Task: among 13 sheets that contain bismuth, find one with an ionisation energy of 6.5 eV ± 0.1 eV. Candidates are calculated one by one with r2SCAN+D3(BJ) in VASP 6.6.1. The band gap of each candidate, taken from earlier calculations, is listed below.

| candidate | form | band gap (eV) |
|---|---|---|
| Bi2S3 | parallel, S over S | 1.317 |
| AgBiP2Se6 | 2 layers | 1.788 |
| LuBiS2O | 2 layers | 0.773 |
| BiSb5Te9 | 2 layers | 0.657 |
| BiSbTe2Se | 3 layers | 0.554 |
| BiSb3Te2Se4 | single layer | 1.128 |
| MnBi2Te4 | single layer | 1.081 |
| BiIO | 3 layers | 1.896 |
| Bi2Se3 | 3 layers | 0.753 |
| SrBiS2F | single layer | 1.127 |
| Bi2Te2S | 2 layers | 0.910 |
| BiSb3Se6 | single layer | 0.854 |
| BiSb3Te3Se3 | single layer | 0.775 |

Previous results show that, for sheets that contain bismuth, the band gaps and ionisation energies mostly rise together: a larger band gap goes with a higher ionisation energy. The choice was made accordingly.

Starting with BiSb3Te2Se4, an ionisation energy of 5.8 eV is obtained.

The value falls short of the target. A larger band gap is chosen, that of AgBiP2Se6 (1.788 eV), giving 5.7 eV.

AgBiP2Se6 does not follow the rule of thumb: its result moved away from the target. Factors besides the band gap matter. Search continued. Since the result is too low, BiIO follows, its band gap being larger at 1.896 eV. It gives 6.6 eV.

The crystal sought is therefore this one. No further candidates were examined.